We set out to find which of 12 crystals of space group R-3c has a shear modulus of 44.31 GPa, within 5.00 GPa, calculating the shear modulus with PET-MAD-S 1.6 in UPET for one candidate at a time.

As a starting point, the mean nearest-neighbour distance of each candidate, obtained in earlier calculations, is given in the table below.

```
candidate  mean nearest-neighbour distance (Å)
MgGeO3                                  1.7858
TeO3                                    1.9317
Al2S3                                   2.3794
VAl5                                    2.6962
Al2Se3                                  2.5268
WSbAs3                                  2.5581
MgSiO3                                  1.6826
Cu2AgSn3                                2.6188
Al2O3                                   1.8572
TaAgO3                                  2.0728
CuAg2Sn3                                2.7240
SeO3                                    1.8068
```

Among crystals of space group R-3c, a larger mean nearest-neighbour distance has generally gone together with a lower shear modulus in earlier results, so the search was steered accordingly.

Our starting point was WSbAs3, for which the calculation gave 30.26 GPa. The result was too low. We therefore chose a candidate with a smaller mean nearest-neighbour distance, Al2Se3 with 2.5268 Å, and obtained 41.74 GPa. With this result the sought crystal had been found, and no further candidates were examined.